Which of 9 crystals of space group P4/nbm has a band gap of 2.808 eV, within 0.100 eV? We calculate the band gap for one candidate at a time, using PBE in Quantum ESPRESSO 7.5. Earlier calculations give the volume per atom of each candidate. The table below lists these values.

```
candidate  volume per atom (Å³)
ZrTiS4                    19.80
ZrGeO4                    10.59
LaAl2BiO6                 11.12
PtSi4                     15.27
BaSrHf2O6                 14.37
PtBi4                     28.83
AuBi4                     30.09
NiBi4                     27.65
HfTiO4                    10.58
```

For crystals of space group P4/nbm, earlier results suggest a pattern. Where the volume per atom is larger, the band gap is mostly smaller. We let this guide the search.

1. First in line is PtBi4. The calculated band gap is 0.000 eV.
2. We are below the target, so the next crystal should have a smaller volume per atom. PtSi4 fits, with 15.27 Å³, and gives 0.000 eV.
3. The value is below the target. We therefore choose HfTiO4, which has a smaller volume per atom of 10.58 Å³, and obtain 2.989 eV.
4. A straight line through the last two results puts the target at a volume per atom of about 10.86 Å³. Of the crystals left, LaAl2BiO6 comes nearest, with 11.12 Å³. It gives 2.878 eV.

This crystal meets the target of 2.808 eV. The search took four runs.